### Which biaxial strain in the (001) plane gives Ti2Pd (I4/mmm) the wanted maximum zone-centre phonon frequency without LO shift

At which biaxial strain in the (001) plane does Ti2Pd (I4/mmm) reach a maximum zone-centre phonon frequency without LO shift of 319 cm⁻¹, to within 1 cm⁻¹? This is settled by MACE-MPA-0 calculations run in MACE 0.3.16. Of all possible settings, only -1.5, -0.75, 0, +0.75 and +1.5 % can be used in a run.

First run at −0.75 %: 324 cm⁻¹. That is too high, and one run does not show which way to move, so a second run goes at −1.5 %. It gives 326 cm⁻¹.

The last step moved away from the target, so the search turns to 0 % on the opposite side, with 322 cm⁻¹. That step went the right way but not far enough, so the next run goes further, to +0.75 %. It gives 319 cm⁻¹. This meets the tolerance. Search finished.